# Adjusting biaxial strain in the (100) plane to reach a target strain normal to the plane for SrCaFe2O6 (P4/mmm)

The aim is to find the biaxial strain in the (100) plane at which the strain normal to the plane of SrCaFe2O6 (P4/mmm) reaches -2.25 %, within 0.20 %. This is determined with PBE calculations in VASP 6.6.1. Runs are available at -3, -1.5, +1.5 and +3 % and at no intermediate or further settings.

A first run at +1.5 % results in -1.21 %. Because a crystal that is stretched in a plane usually gets thinner across it, a value that is too high indicates which side to search. The next setting was +3 %, and the result was -2.30 %. Since this is close enough to -2.25 %, the search is complete. An interpolation between the runs gives about +2.93 % for exactly -2.25 %.